The question addressed here is the biaxial strain in the (001) plane needed for the density of SiO2 (C2/c) to reach 2.871 g/cm³ within 0.010 g/cm³. It is answered by PBEsol calculations run in the unnamed plane-wave code. Calculations are available only at -4.5, -3, -1.5 and 0 %.

Beginning at −4.5 %, the calculation returns 3.069 g/cm³.

It is known that stretching a crystal usually lowers its density. Given a result that is too high, the search continued with −3 %, which gave 3.002 g/cm³.

A linear estimate from the last two runs places the target near −0.1 %. The closest setting that can be used is 0 %, and it yields 2.873 g/cm³.

The search ends at 0 % with a value of 2.873 g/cm³, which lies within the tolerance.